# Tuning the mean nearest-neighbour distance of Ga2In3BN6 (P3m1) by changing the pressure

We searched for the pressure at which Ga2In3BN6 (P3m1) had a mean nearest-neighbour distance of 1.9414 Å, allowing a deviation of 0.0020 Å. All runs used GFN1-xTB in tblite. We could only run calculations at 0, 2.5, 5 and 7.5 GPa, so we limited the search to these settings.

We started at 0 GPa and got 1.9647 Å. We were too high at this stage. Since pressure usually brings the atoms closer together, we moved to 2.5 GPa, on the side that should correct this. That run gave 1.9518 Å. The last two runs defined a straight line, which met the target at about 4.5 GPa. We chose 5 GPa as the nearest setting, and it gave 1.9401 Å. Since this was close enough to the target of 1.9414 Å, no further runs were needed.